The aim is a crystal with a minimum optical phonon frequency of 86.55 cm⁻¹, within 5.00 cm⁻¹, chosen from 12 crystals of space group R-3. Candidates are calculated one by one with PBE in CP2K. What I have to start with is the mean atomic mass of each candidate, listed below.

| candidate | mean atomic mass (u) |
|---|---|
| ZnSnO3 | 46 |
| MgTiO3 | 24 |
| MgSnO3 | 38 |
| La2YGaO6 | 53 |
| Si | 28 |
| GePbB2O6 | 40 |
| ZnGeO3 | 37 |
| NbCuO3 | 41 |
| SnPb6Se7 | 137 |
| La2GaInO6 | 56 |
| La2AlGaO6 | 47 |
| SiSn3O8 | 43 |

Earlier results tell me that, for crystals of space group R-3, the minimum optical phonon frequency mostly goes down when the mean atomic mass goes up. This guides which candidate I try next. My first choice is Si, with a result of 135.40 cm⁻¹. That is too high, so I turn to a crystal with a higher mean atomic mass: La2YGaO6, at 53 u. It gives 88.02 cm⁻¹. That meets the target 86.55 cm⁻¹ within the tolerance, so the search ends with this crystal.